**Matching the lattice parameter c of HfRuB (P-62m) to a goal through the share of Ru replaced by Co**

The question here is at which share of Ru replaced by Co the lattice parameter c of HfRuB (P-62m) reaches 3.1919 Å, within 0.0070 Å. We answer it with PBEsol calculations in VASP 6.6.1. The available settings are limited to 0, 33.3, 66.7 and 100 %.

Starting at 0 %, the result is 3.1575 Å.

The first run already used a setting at one end of the range, and its result came out too low. That leaves only the settings on one side, so the next run uses 66.7 %, which gives 3.2441 Å.

A linear estimate from the last two runs points to about 26 %. The nearest setting we can use is 33.3 %, and it gives 3.1914 Å.

The result falls within the tolerance, so the search is finished after three runs.